Crystals that contain magnesium with a chosen band gap

Which of these 16 crystals that contain magnesium has a band gap of 1.317 eV, within 0.200 eV? The band gap is calculated with PBEsol in VASP 6.6.1, one candidate at a time.

Here are the candidates together with their mean nearest-neighbour distance, as found in earlier calculations.

```
candidate     structure  mean nearest-neighbour distance (Å)
Mg3Te2S            C2/m                                 2.76
MgSiN2           Pna2_1                                 1.83
LuYMgGe2           Cmmm                                 2.72
Mg5Zn3TeSeS6         Cm                                 2.40
Mg2Sc6O           Fm-3m                                 2.43
MgZnAu6          P4/mmm                                 2.84
LaMgPO             R-3m                                 2.43
MgZnSe2          P6_3mc                                 2.47
MgCdHF3            Cmcm                                 1.90
MgNb6In           P-4m2                                 2.66
Mg4HgSe4S           R3m                                 2.54
MgAuPd2        P4_2/mmc                                 2.71
Mg7HgTe8             Pm                                 2.79
Mg4In8Sb3As          Cm                                 2.89
MgSn               R-3m                                 3.05
Mg2TeSe          Pmn2_1                                 2.63
```

The choice here is guided by earlier results for crystals that contain magnesium, where a larger mean nearest-neighbour distance has mostly come with a smaller band gap.

First up is Mg4HgSe4S, with a result of 0.786 eV. That is below the target. Next comes Mg5Zn3TeSeS6, with a smaller mean nearest-neighbour distance of 2.40 Å, and it gives 1.287 eV. That matches 1.317 eV within the tolerance, so this crystal is the one sought, found after two runs.